# Target in-plane stress for Ta2VC3 (Immm) and the biaxial strain in the (001) plane that yields it

Search for Ta2VC3 (Immm): at what biaxial strain in the (001) plane is the in-plane stress equal to 6.6 GPa, within 1.0 GPa? Each run is a MACE-MPA-0 calculation in MACE. Runs are available only at -2.4, -1.2, +1.2 and +2.4 %.

Run 1 at -1.2 % gives -7.7 GPa. The value so far is too low. Since more stretching needs more tensile stress, the next setting is +2.4 %. It gives 13.7 GPa. The last two runs, joined by a straight line, point to about +1.2 %. The closest available setting is +1.2 %, which gives 7.1 GPa. This is within the tolerance. The search ends.

Each run from the text above is listed here in the order it was done.

```
strain (%)  in-plane stress (GPa)
-1.2                         -7.7
2.4                          13.7
1.2                           7.1
```